For CuTe2Cl (single layer), we seek the biaxial strain in its plane at which the band gap equals 1.16 eV within 0.01 eV, using r2SCAN calculations in VASP. All geometries had been relaxed with PBEsol prior to the calculations reported here. For reference, the available settings are 0, +1.2, +2.4 and +3.6 %, and no others.

The search starts at 0 %, with a result of 1.05 eV.

Since the first run already used the outermost setting and fell short, only one side of the range is left to try. With +2.4 %, the value comes out at 1.16 eV. This lies within the tolerance, so the search ends after two runs.